**Adjusting pressure to set the refractive index at 193 nm of CO2 (rutile)**

Target: a refractive index at 193 nm of 1.755 (tolerance 0.010) for CO2 (rutile), adjusted through the pressure. Method: HSE06+D3, VASP. The computed settings are restricted to 0, 2, 4 and 8 GPa.

The search starts at 0 GPa, with a result of 1.556. An end setting was used first and its value is too low. Only one side is left to search, and 2 GPa comes next, with 1.638.

Drawing a straight line through the last two points places the target at about 4.9 GPa. The run at 4 GPa, the nearest available setting, gives 1.685. A linear estimate based on the last two runs gives about 7.0 GPa. Of the available settings, 8 GPa is closest. It yields 1.750. This value lies within the tolerance of the target, and the search stops here.